### A target surface energy among films with (100) faces

Among 9 films with (100) faces, I searched for one whose surface energy is 1.3 J/m² to within 0.1 J/m². Each candidate was calculated separately with PET-OMat-S in UPET 0.3.1. For each candidate, the mean nearest-neighbour distance from earlier calculations is as follows.

| candidate | crystal structure | film | mean nearest-neighbour distance (Å) |
|---|---|---|---|
| SrAl2In2(100) | Imm2 | 9.4 Å | 2.906 |
| CaCo2Si2(100) | I4/mmm | 7.7 Å | 2.388 |
| Cu2As(100) | P4/nmm | 3.7 Å | 2.438 |
| NiIr2Si6(100) | I4/mmm | 3.9 Å | 2.364 |
| ZrAl3(100) | I4/mmm | 10.0 Å | 2.828 |
| Zr3HfN4(100) | Imm2 | 6.3 Å | 2.136 |
| CoNiSi4(100) | C2/m | 18.5 Å | 2.307 |
| IrO2(100) | rutile | 9.1 Å | 1.970 |
| Ti3Cr2N5(100) | C2/m | 8.4 Å | 1.958 |

For films with (100) faces, earlier results show that a larger mean nearest-neighbour distance mostly goes with a lower surface energy, and I choose the next candidate on that basis.

1. My first calculation was for IrO2(100). It gave 1.8 J/m².
2. To bring the value down, I picked CoNiSi4(100), with a larger mean nearest-neighbour distance (2.307 Å), and got 1.3 J/m².

That matches the target of 1.3 J/m² within the tolerance, so this is the crystal I was after.